In this part we want to find which of 12 crystals that contain iron has a net spin moment per atom of 2.08 μB, within 0.07 μB. The net spin moment per atom is calculated for one candidate at a time with PBEsol in Quantum ESPRESSO 7.5. The structures we used were relaxed beforehand with a different method, PBE.

We start from the densities of states near the Fermi level of the candidates, which were calculated before:

```
candidate   structure  DOS within 0.2 eV of the Fermi level (states/eV per atom)
TiFe2Pd          P4mm                                                        0.8
FeCo2Ni          R-3m                                                        1.2
Fe2RuBiO6          R3                                                        0.5
CrFeCN           P3m1                                                        0.7
MnFe3CoPd3       Pmm2                                                        0.9
Fe2Co3Ni3        P4mm                                                        0.8
Fe4Ni          I4/mmm                                                        1.0
Fe2NiPt          Cmmm                                                        0.7
MnFeCoNi         Pmmm                                                        0.9
Ba2NbFeO6        Pmm2                                                        0.2
FeCo          WC type                                                        1.5
MnFeNiPd         Pmmm                                                        1.0
```

To pick candidates, we used a trend from earlier results for crystals that contain iron. There, a higher density of states near the Fermi level mostly comes with a larger net spin moment per atom. First we calculated MnFe3CoPd3: 1.89 μB. This is lower than we want, so we went to MnFeNiPd, whose density of states near the Fermi level of 1.0 states/eV per atom is higher. We get 1.86 μB. The result for MnFeNiPd is further from the target than before, which the rule of thumb did not predict. The density of states near the Fermi level is only part of the story, and the search goes on. With the result too low, FeCo2Ni is selected for its higher density of states near the Fermi level (1.2 states/eV per atom). Its calculated value is 1.63 μB. For FeCo2Ni, the result moved away from the target, against the rule of thumb, so the density of states near the Fermi level is not all that counts. We carried on with the search. Since the value fell short of the target, the next candidate was FeCo, with a higher density of states near the Fermi level of 1.5 states/eV per atom. Its result was 2.07 μB. This matches 2.08 μB within the tolerance, so the search is over.